The aim is to identify, from 11 crystals that contain iodine, a crystal whose bulk modulus equals 35.25 GPa with a tolerance of 1.00 GPa. Candidates are calculated one after another with PET-MAD-S 1.6 in UPET. The table below gives the formation energy of each candidate, taken from previous calculations.

```
candidate	formation energy (eV/atom)
Cs2GeSnI6 (P4/mmm)	-1.1323
Cs3RbI4 (Im-3m)	-1.8875
Cs2TeICl5 (I4mm)	-1.4655
TaCu3As2I2 (Cmm2)	-0.1511
CsGeI2F (P4/mmm)	-1.4853
Sn2SbI (P4/mmm)	0.0056
CsRbSI3Br3 (R3m)	-0.9602
Cs4Au4I7Br5 (Cmm2)	-1.0617
Cd2AsI (R-3m)	-0.3607
Cs4Au4I3Br9 (Amm2)	-1.1198
CsTlI2 (P-3m1)	-1.3696
```

The choice of candidates is guided by the observation, from earlier results for crystals that contain iodine, that a higher formation energy tends to coincide with a higher bulk modulus.

We begin with Cs4Au4I3Br9, for which the bulk modulus is 15.04 GPa. Since the result lies below the target, the next candidate should have a higher formation energy. The choice is Sn2SbI (0.0056 eV/atom), giving 35.71 GPa. Agreement with 35.25 GPa is achieved within the tolerance, identifying this crystal as the one sought.